We wish to identify which of 10 crystals of three elements comes within 0.10 eV of a minimum direct gap of 3.54 eV. Each candidate is calculated separately in VASP with HSE12. The crystal structures used here had previously been relaxed with PBEsol.

We already know the mean atomic mass of all candidates. It is listed below.

<table>
<tr><th>candidate</th><th>mean atomic mass (u)</th></tr>
<tr><td>Al3AsP2 (P3m1)</td><td>36.3</td></tr>
<tr><td>AlInS2 (C2/c)</td><td>51.5</td></tr>
<tr><td>BaNiO3 (P6_3mc)</td><td>48.8</td></tr>
<tr><td>CrBiO3 (R3c)</td><td>61.8</td></tr>
<tr><td>ScCrO3 (R3c)</td><td>29.0</td></tr>
<tr><td>CaAgSb (Pnma)</td><td>89.9</td></tr>
<tr><td>Al3As2P (I-4m2)</td><td>43.6</td></tr>
<tr><td>CrSbO3 (R3c)</td><td>44.4</td></tr>
<tr><td>Ga3AsP2 (P3m1)</td><td>57.7</td></tr>
<tr><td>In3AsP2 (P3m1)</td><td>80.2</td></tr>
</table>

Among crystals of three elements, a higher mean atomic mass has mostly gone together with a smaller minimum direct gap in earlier results. This helps us decide which candidate to try next.

We begin with Ga3AsP2. Its minimum direct gap comes out as 2.50 eV. This is too low, so we next choose a crystal with a lower mean atomic mass: CrSbO3, whose mean atomic mass is 44.4 u. It gives 4.23 eV. The last two results define a straight line, which reaches the target at a mean atomic mass of approximately 49.7 u. The remaining candidate nearest to this is BaNiO3, with 48.8 u, and it gives 3.61 eV. Its value matches the target of 3.54 eV within the tolerance, so this crystal is the one we sought.